We want to find, among 9 crystals of space group I4/mmm, one with a bulk modulus of 24 GPa give or take 6 GPa. Each candidate is calculated in turn using Quantum ESPRESSO with PBEsol.

Here is the volume per atom for each candidate, as found in earlier calculations.

| candidate | volume per atom (Å³) |
|---|---|
| Au3Pd5 | 15.4 |
| RbO2 | 18.8 |
| Hf2TiN3 | 10.8 |
| K2MgF4 | 14.7 |
| Ti2N2O | 13.9 |
| Na2MgF4 | 12.7 |
| BaFe2P2 | 17.2 |
| YRu2P2 | 15.2 |
| Rb2MgF4 | 16.1 |

Earlier results for crystals of space group I4/mmm show that those with a larger volume per atom mostly have a lower bulk modulus. This guides which candidate to try next.

1. First up is Hf2TiN3. The calculation gives a bulk modulus of 284 GPa.
2. Above target. Going to a larger volume per atom, we calculate BaFe2P2 (17.2 Å³) and get 100 GPa.
3. The result is above the target. Next is RbO2, whose volume per atom is larger at 18.8 Å³, and it comes out at 26 GPa.

Since the value is within the tolerance, this is the crystal the search was meant to find.